Goal: an electron affinity of 2.82 eV, within 0.06 eV, among 9 sheets that contain chlorine. Method: HSE06@PBE in GPAW 26.7.0, applied to one candidate after another. Before these calculations, all structures had been relaxed with PBE+D3(BJ).

For each candidate, earlier calculations provide the band gap. These values are collected below.

\begin{tabular}{lrr}
\hline
candidate & form & band gap (eV) \\
\hline
AlAgCl4 & single layer & 4.773 \\
MgCdCl4 & single layer & 5.581 \\
AlClO & single layer & 7.372 \\
BiClO & single layer & 3.783 \\
GaTeCl & single layer & 3.053 \\
CdBiClO2 & 2 layers & 4.067 \\
ZnCl2 & 4 layers & 5.778 \\
CdGeCl6 & single layer & 3.876 \\
YCl3 & 2 layers & 6.414 \\
\hline
\end{tabular}

Among sheets that contain chlorine, a larger band gap mostly goes with a smaller electron affinity. Earlier results show this. It guides which candidate to try next. Starting with AlClO, we obtain 1.51 eV. The result is too low. MgCdCl4 has a smaller band gap, namely 5.581 eV. It comes out at 3.28 eV. Drawing a straight line through the last two results gives about 6.046 eV for the band gap. Of those left, ZnCl2 (5.778 eV) is nearest: 3.09 eV. The result is too high. YCl3 has a larger band gap, namely 6.414 eV. It comes out at 2.85 eV. This is the crystal we were looking for. Its result matches the target, 2.82 eV.